AlGaInN3 (P3m1): adjusting the biaxial strain in the (11-20) plane to set the volume per atom

To find the biaxial strain in the (11-20) plane at which AlGaInN3 (P3m1) has a volume per atom of 10.63 Å³ (within 0.02 Å³), I ran PET-OMat-S calculations in UPET 0.3.1. Runs are restricted to the following settings: -1.5, -0.75, 0, +0.75 and +1.5 %.

Starting at 0 %, the result is 10.39 Å³. So far the value is too low. The next setting follows from the fact that stretching a crystal usually gives it more volume, which points to +0.75 %. Its result is 10.51 Å³. The straight line through the two most recent points crosses the target at about +1.50 %. Running at +1.5 %, the nearest option, gives 10.63 Å³. That meets the target within the tolerance, and the search ends there.

For reference, this is the full list of runs, in the sequence they were carried out:

```
strain (%)  volume per atom (Å³)
0                          10.39
0.75                       10.51
1.5                        10.63
```